The question is which biaxial strain in the (001) plane gives KCr2FeO8 (C2/m) a volume per atom of 16.116 Å³, with a tolerance of 0.040 Å³. PBE calculations in VASP 6.6.1 settle it. Only the settings -2, -1, 0, +1 and +2 % are available for calculation, and no values in between can be run.

At −1 %, the first calculation gives 15.934 Å³. It is known that stretching a crystal usually gives it more volume. Because the current value is too low, the next run used 0 % and obtained 16.121 Å³.

That result is within the tolerance, and the search stops after two runs. An exact 16.116 Å³ would lie at roughly −0.03 %, interpolating between the runs.